The task: find the pressure at which HfCd4SnO8 (P2/m) has a lattice parameter b of 3.225 Å, to within 0.002 Å. Each run is a PBE calculation in VASP. Only the settings 0, 2.5, 5 and 7.5 GPa are available for runs.

Start with 0 GPa: the result is 3.239 Å. Because pressure usually shortens the lattice parameters, a value that is too high points to 2.5 GPa. That run gives 3.224 Å. The result is within the tolerance, so no more runs are needed. The search took two runs. Between the runs, exactly 3.225 Å would lie at about 2.33 GPa, by interpolation.